Electron affinity across films with (11-20) faces that contain silicon: search for a target value

Among 10 films with (11-20) faces that contain silicon, we look for one whose electron affinity equals 3.3 eV, within 0.1 eV, calculating one candidate after another with PBE in CP2K 2026.2. Before these calculations, we relax all crystal structures with PBEsol. From earlier calculations, the band gap of every candidate is already known:

| candidate | crystal structure | film | band gap (eV) |
|---|---|---|---|
| TiSiC2(11-20) | P6_3mc | 8.1 Å | 0.618 |
| CaLi4MgSi2(11-20) | R3m | 6.7 Å | 0.168 |
| Si2PbC3(11-20) | P3m1 | 9.9 Å | 0.473 |
| SnGeSiC(11-20) | P3m1 | 7.4 Å | 0.313 |
| SiSn(11-20) | P3m1 | 8.5 Å, H-capped | 1.353 |
| TaSiC2(11-20) | R3m | 6.4 Å | 0.189 |
| MgSiN2(11-20) | P3m1 | 6.2 Å | 1.932 |
| Si3Ge(11-20) | R3m | 11.6 Å, H-capped | 1.067 |
| Mg4SiGe(11-20) | R-3m | 11.2 Å | 0.160 |
| SiGe2C(11-20) | P3m1 | 3.5 Å | 0.448 |

Earlier results for films with (11-20) faces that contain silicon show that those with a larger band gap mostly have a smaller electron affinity. This guides the choice of the next candidate.

We start with SiGe2C(11-20), which gives 4.5 eV. To bring the result down toward the target, we choose a larger band gap: MgSiN2(11-20) with 1.932 eV, giving 3.1 eV. To bring the result up toward the target, we choose a smaller band gap: SiSn(11-20) with 1.353 eV, giving 3.3 eV. The search therefore ends with this crystal as the one sought.